### Selecting a crystal by electron affinity among sheets that contain bromine

This search looks among 9 sheets that contain bromine for an electron affinity of 4.78 eV, within 0.03 eV, calculating one candidate at a time with r2SCAN+rVV10 in VASP. All calculations start from structures relaxed with PBE+D3(BJ). For the candidates, earlier calculations provide the band gap listed here.

```
candidate          form  band gap (eV)
HfBrN          3 layers          2.172
CdHgBr4    single layer          2.589
TiBr3      single layer          0.492
ZrBrN      single layer          1.930
BiSbBr6        3 layers          2.699
NbIBrO         2 layers          1.118
TiIrBr6    single layer          0.625
Sb2S2IBr       2 layers          1.932
YBr3           3 layers          4.231
```

The choice is guided by earlier results for sheets that contain bromine: those with a larger band gap mostly have a smaller electron affinity.

BiSbBr6 is the first candidate. Its electron affinity is 4.21 eV.

NbIBrO follows, as its band gap of 1.118 eV is smaller and the last result was too low. The result is 4.50 eV.

Too low. Next comes TiBr3, whose band gap is smaller at 0.492 eV, and it gives 5.00 eV.

A straight line through the last two results puts the target at a band gap of about 0.767 eV. Of those left, TiIrBr6 comes nearest (0.625 eV), and it gives 4.76 eV.

Here the result falls within the tolerance, identifying this crystal as the one looked for.